At which biaxial strain in the (100) plane does the mean nearest-neighbour distance of CoNi2RuSi8 (P4mm) reach 2.328 Å, within 0.002 Å? This is answered by calculations with PET-OMat-S in UPET 0.3.1. The possible settings for a run are limited to -4.5, -3, -1.5 and 0 %, so the answer has to be found among these values.

A first calculation at −3 % returns 2.315 Å. Because stretching a crystal usually moves its atoms apart, a result that is too low tells us which side to search next. The protocol takes 0 % and obtains 2.341 Å. A linear estimate from the last two points puts the target near −1.5 %, so the run is made at −1.5 %, the closest setting available, and gives 2.329 Å. With this the target of 2.328 Å is met within the tolerance, and the search is complete.

For reference, every run from the steps above is collected here in the order it was made.

```
strain (%),mean nearest-neighbour distance (Å)
-3,2.315
0,2.341
-1.5,2.329
```